How to search crystals of space group Cm for a target minimum direct gap

Here we search among 9 crystals of space group Cm for a minimum direct gap of 1.9 eV. A result within 0.1 eV counts as a match. We calculate the candidates one after another with revTPSS in VASP. The atomic positions and cell shapes come from an earlier relaxation with PBEsol.

To guide the search, we can use the mean atomic mass, which is known for all candidates. Here it is:

```
candidate  mean atomic mass (u)
Sc3AlO6                      26
Ca5CdO6                      34
GaIn2As2P                    80
Zn2SeS                       60
Y3AlO6                       39
Nb2B2SO7                     29
YSc2Al3N6                    29
AlGaIn2O6                    42
RbGeI2Br                     98
```

Earlier calculations on crystals of space group Cm show a trend that guides our choice: crystals of this kind with a higher mean atomic mass mostly have a smaller minimum direct gap.

We begin the search with Sc3AlO6. The result is 4.5 eV. Since the value exceeds the target, the next candidate should have a higher mean atomic mass. The calculation for GaIn2As2P, whose mean atomic mass is 80 u, gives 0.3 eV. A linear estimate from the last two results suggests a mean atomic mass of about 59 u. Among the crystals still left, Zn2SeS is nearest, at 60 u. Its result is 1.9 eV. We can stop here: this crystal meets the target of 1.9 eV.